### A crystal with a wanted ionisation energy among films with (100) faces

Problem: which of 8 films with (100) faces has an ionisation energy of 5.5 eV, within 0.1 eV? The ionisation energy is calculated for one candidate at a time with HSE06 in VASP 6.6.1. The crystal structures used here had previously been relaxed with PBE.

The band gap of each candidate is known from earlier calculations and is listed in the table below.

```
candidate      crystal structure    film  band gap (eV)
LaVO4(100)              I4_1/amd  11.3 Å          4.337
SiO2(100)                 Pna2_1  10.3 Å          3.809
TaNbO5(100)               Pmn2_1   9.6 Å          3.510
Al4InSb5(100)               Imm2   8.9 Å          1.409
Pb5Te4Se(100)               C2/m  19.8 Å          1.226
Pb5Se4S(100)                Immm   8.7 Å          1.750
CsGaS2(100)                 C2/c  10.7 Å          3.505
Ga3Sb2As(100)               Imm2   6.4 Å          0.781
```

Among films with (100) faces, earlier results show that the ionisation energy is mostly higher where the band gap is larger. This rule guides the search. To start, we take TaNbO5(100), which gives 7.3 eV. Too high, then. Next is Pb5Se4S(100), whose band gap of 1.750 eV is smaller, and it yields 5.2 eV. As the value falls short of the target, the next candidate should have a larger band gap. This is CsGaS2(100), at 3.505 eV, which gives 5.7 eV. After three runs, the search stops. Given the results and the guiding rule, the wanted crystal should have a band gap between 1.750 eV and 3.505 eV, yet no candidate still untried lies in that range. Of all the crystals computed, CsGaS2(100) came closest, with 5.7 eV.